Which of 13 crystals that contain zinc has a minimum direct gap of 0.964 eV, to within 0.100 eV? We calculate the minimum direct gap for one candidate at a time, using HSE06 in the unnamed plane-wave code.

The table below lists, for each candidate, the mean nearest-neighbour distance obtained in earlier calculations.

```
candidate          mean nearest-neighbour distance (Å)
ZnGeSb2 (I-42d)                                  2.648
Cu2ZnSnS4 (I-42m)                                2.342
ZnO (R3m)                                        1.978
ZnAg2SiSe2S2 (C2)                                2.312
ZnMoO4 (P2/c)                                    1.837
TiZnO3 (R-3)                                     1.897
ZnAlCuSe3 (Cm)                                   2.400
Zn3HgSe4 (Cm)                                    2.494
Mg2Zn3TeSe4 (R3m)                                2.515
ZnGeAs2 (I-42d)                                  2.449
ZnAl2Te4 (P-42m)                                 2.644
MgZn2N2 (P-3m1)                                  2.084
ZnS (P3m1)                                       2.349
```

Earlier results for crystals that contain zinc show that mean nearest-neighbour distance and minimum direct gap mostly move in opposite directions, so that a larger mean nearest-neighbour distance tends to go with a smaller value of minimum direct gap. We use this to guide the choice among the candidates. The first candidate is Cu2ZnSnS4, and its minimum direct gap comes out as 1.260 eV. This is too high, so we turn to a crystal with a larger mean nearest-neighbour distance: ZnGeAs2, whose mean nearest-neighbour distance is 2.449 Å. It gives 0.974 eV. We have therefore found the crystal we were looking for, after two runs in total.